## The biaxial strain in the (111) plane needed for a target Fermi velocity in TaC (rock salt)

This search looks for the biaxial strain in the (111) plane at which the Fermi velocity of TaC (rock salt) hits 10.29 ×10⁵ m/s to within 0.01 ×10⁵ m/s, using r2SCAN as implemented in VASP. The setup allows runs at -3.6, -2.4, -1.2 and 0 % and at nothing in between.

The first run, at 0 %, gives 10.17 ×10⁵ m/s.

The first run sat at one end of the available range and came out too low, so only settings on one side remain. The next run uses -2.4 % and gives 10.29 ×10⁵ m/s. That is close enough to 10.29 ×10⁵ m/s to count, so the search ends after two runs.